Our goal was a density of 7.26 g/cm³, within 0.02 g/cm³, for SrHfAl2O6 (P4/mmm). The question was which pressure gave this, and we found out by calculation with PBEsol in the unnamed plane-wave code. We could only run calculations at 0, 5, 10 and 15 GPa, so we limited the search to these settings.

At 0 GPa, the first calculation gave 6.96 g/cm³. At this point the value was too low. We knew that pressure raises the density, so we chose 5 GPa as the next setting, on the side that this pointed to. It gave 7.12 g/cm³.

A straight line through the last two runs reached the target at about 9.4 GPa. The nearest setting available was 10 GPa, which gave 7.27 g/cm³. That was close enough, and the search ended here.